A volume per atom of 39.90 Å³, within 0.90 Å³, is sought among 11 crystals of space group P3m1. For this purpose, the candidates are calculated individually with UPET at the PET-OMat-S level.

Known values of the mean atomic mass are collected for every candidate in the table below.

```
candidate    mean atomic mass (u)
Sc4InBP6                     40.9
NbSi5C6                      25.4
ZrSi2GeO8                    29.0
Zr3Ti3C4                     46.5
CdHgSeS                     106.0
Al4GaB7N12                   17.6
Cd4TeSe2S                    95.9
Cs3SbAsBr9                   93.9
MgCd2AsP                     71.0
Fe3Co7                       58.0
Cd3HgTe2Se2                 118.9
```

The choice of the next candidate was guided by earlier results for crystals of space group P3m1, according to which the volume per atom mostly rises with the mean atomic mass.

The search is started with ZrSi2GeO8, which gives 21.34 Å³.

This result is too low, so a crystal with a higher mean atomic mass is taken next: Cs3SbAsBr9, with a mean atomic mass of 93.9 u. It gives 39.49 Å³.

As this value lies within the tolerance of the target, the search among the crystals was concluded with this candidate.